Which of 10 crystals of two elements has a density of 12.9 g/cm³, within 0.3 g/cm³? We answer this by calculating candidates one by one with PBEsol in the unnamed plane-wave code. We already know the mean atomic mass of every candidate, as the table below shows.

| candidate | structure | mean atomic mass (u) |
|---|---|---|
| SrB2 | P6/mmm | 36.4 |
| TiAg3 | P6_3/mmc | 92.9 |
| LiSc | P4/mmm | 25.9 |
| Zn3Mo | P6_3/mmc | 73.0 |
| TiCo | CsCl type | 53.4 |
| TaMo2 | P-3m1 | 124.3 |
| Pd4Mo | R-3m | 104.3 |
| V2C | Fd-3m | 38.0 |
| VF2 | fluorite | 29.6 |
| RuGe | Pnma | 86.8 |

The choice is guided by a trend seen in earlier results for crystals of two elements: a higher mean atomic mass mostly comes with a higher density.

A first calculation for SrB2 yields a density of 4.5 g/cm³.

The value lies below the target, so the next candidate should have a higher mean atomic mass. We choose TaMo2 (124.3 u) and obtain 12.9 g/cm³.

It matches the target of 12.9 g/cm³, and the search stops with this crystal.